At which biaxial strain in the (001) plane does the volume per atom of Fe2Co2NiPt (P4mm) reach 12.05 Å³, within 0.01 Å³? We answer this with calculations using PBE in VASP. For this question, the runs are limited to -2.4, -1.2, 0, +1.2 and +2.4 %. Other settings cannot be computed here.

For a start, we try 0 %, which gives 12.13 Å³. The current result is too high. We can use what we know, namely that stretching a crystal usually gives it more volume, to pick -1.2 % as the next setting. It gives 12.07 Å³.

We moved in the right direction, but not far enough yet. The next run is at -2.4 %, and it gives 12.02 Å³. The settings -2.4 % and -1.2 % are neighbours, and the target of 12.05 Å³ lies between their results, but neither result is within the tolerance. The closest is -1.2 %, with 12.07 Å³. A straight line between the two results reaches the target at about -1.7 %.